Finding a target density among crystals that contain copper

Which of 15 crystals that contain copper has a density of 4.460 g/cm³, within 0.300 g/cm³? The density is calculated for one candidate at a time with HSE06 in the unnamed code. For all candidates, the mean atomic mass is known beforehand:

| candidate | mean atomic mass (u) |
|---|---|
| In2CuAgTe2Se2 (C2) | 102 |
| Ga2Cu2SeS3 (C2) | 55 |
| Cu4SeO (P-43m) | 58 |
| NiCu2 (Cmcm) | 62 |
| Cu3AsSe2S2 (Cmm2) | 61 |
| TaAlCu2 (P4/mmm) | 84 |
| Cu3Au (I4/mmm) | 97 |
| Cu2Ru (CdI2 type) | 76 |
| InCuSn (R-3m) | 99 |
| SrCuAuGe2 (I-4m2) | 99 |
| In7CuAu4 (P-43m) | 138 |
| AlCuS2 (R-3m) | 39 |
| CuGePS (R3m) | 50 |
| In2Cu (P4/mmm) | 98 |
| Cu2AgC3S3N3 (Cm) | 34 |

For crystals that contain copper, previous results link a higher mean atomic mass to a higher density in most cases, which informs the next choice. Run 1 is Cu3Au. Its density is 11.958 g/cm³. The value is above the target, so Cu2AgC3S3N3 comes next. Its mean atomic mass, 34 u, is lower, and its result is 2.885 g/cm³. Joining the last two results by a straight line, the target corresponds to a mean atomic mass near 45 u. Next is CuGePS, at 50 u, giving 4.372 g/cm³. The target value 4.460 g/cm³ is met by this crystal, and the search stops.